Target: a maximum zone-centre phonon frequency without LO shift of 189.26 cm⁻¹, with a tolerance of 30.00 cm⁻¹, from a pool of 16 crystals of three elements. We calculate candidates one by one with SevenNet-l3i5+D3(BJ) in SevenNet.

We already have the mean atomic mass of each candidate, shown below.

```json
[
  {"candidate": "YAlO3 (R32)", "mean atomic mass (u)": 33},
  {"candidate": "HfSi5N8 (R-3m)", "mean atomic mass (u)": 31},
  {"candidate": "ZnSn5O6 (Pm)", "mean atomic mass (u)": 63},
  {"candidate": "SnSiO4 (Cmmm)", "mean atomic mass (u)": 35},
  {"candidate": "RbTlO (P4/nmm)", "mean atomic mass (u)": 102},
  {"candidate": "CaPb2I6 (P3m1)", "mean atomic mass (u)": 135},
  {"candidate": "Sc4InN5 (I4/mmm)", "mean atomic mass (u)": 36},
  {"candidate": "GaIn3Se4 (P3m1)", "mean atomic mass (u)": 91},
  {"candidate": "SiGeS4 (P-4m2)", "mean atomic mass (u)": 38},
  {"candidate": "Mg3ZnF8 (Pmmm)", "mean atomic mass (u)": 24},
  {"candidate": "Sb2Te2O (C2/m)", "mean atomic mass (u)": 103},
  {"candidate": "Al3InO6 (Cm)", "mean atomic mass (u)": 29},
  {"candidate": "Hf3TiS8 (P2/m)", "mean atomic mass (u)": 70},
  {"candidate": "TiSiO4 (P-6m2)", "mean atomic mass (u)": 23},
  {"candidate": "AlCuF4 (Cmmm)", "mean atomic mass (u)": 28},
  {"candidate": "MgSn5O6 (Pmm2)", "mean atomic mass (u)": 59}
]
```

Among crystals of three elements, a higher mean atomic mass has mostly gone with a lower maximum zone-centre phonon frequency without LO shift in earlier results. That guides which candidate we try.

The first candidate is SiGeS4, and its maximum zone-centre phonon frequency without LO shift comes out as 584.26 cm⁻¹. Since that is too high, we choose GaIn3Se4, with a higher mean atomic mass of 91 u, and obtain 250.48 cm⁻¹. A straight line through the last two results puts the target at a mean atomic mass of about 101 u. The nearest remaining candidate is RbTlO, at 102 u, and it gives 502.06 cm⁻¹. The result for RbTlO moved away from the target, against the rule of thumb, so mean atomic mass is not all that counts. We continue. Since that is too high, we choose CaPb2I6, with a higher mean atomic mass of 135 u, and obtain 180.99 cm⁻¹. That is close enough to 189.26 cm⁻¹. This crystal is the answer, and the search took four runs.